This search goes through 13 crystals of space group C2/m that contain oxygen to find a mean nearest-neighbour distance of 1.8798 Å, within 0.0090 Å. We calculate the mean nearest-neighbour distance with PBEsol in the unnamed code for one crystal at a time. We start from the mean atomic mass of each candidate, which the table gives:

```
candidate     mean atomic mass (u)
LaCO                          55.6
GeSn3O8                       46.4
BaMg2Hg3O6                    73.6
Cu2Ag2TeO6                    51.5
Al2Ga2SiO8                    26.9
Ba2Cu2O3                      64.2
Al2GaInCu4O8                  38.8
AlGa2Cu3O6                    37.8
Al2Ga2SnO8                    33.9
Si3CO8                        18.7
GdGa3O6                       46.2
Al2Ga2GeO8                    30.3
GaInCu2O4                     47.0
```

Among crystals of space group C2/m that contain oxygen, a higher mean atomic mass mostly goes with a larger mean nearest-neighbour distance, as earlier results show. The search uses this to choose its candidates.

The first candidate, Al2Ga2GeO8, gives 1.8106 Å. The value falls short, so the search moves to a higher mean atomic mass. Al2GaInCu4O8, at 38.8 u, returns 1.8754 Å. This value meets the target of 1.8798 Å, so the search has found its crystal.